The task is to find the biaxial strain in the (001) plane at which NiWO4 (P2/c) has an in-plane stress of -4.33 GPa, to within 0.40 GPa. The calculations use PET-OMat-S in UPET 0.3.1. The runs were limited to -1.5, -0.75, +0.75 and +1.5 %, and any answer has to be chosen from among these settings.

The search starts at +0.75 %, and the value there is 1.95 GPa.

Because more stretching needs more tensile stress, a result that is too high tells us which side to search on. The next run uses -1.5 % and gives -4.22 GPa.

This is close enough to -4.33 GPa to stop, after two runs in total.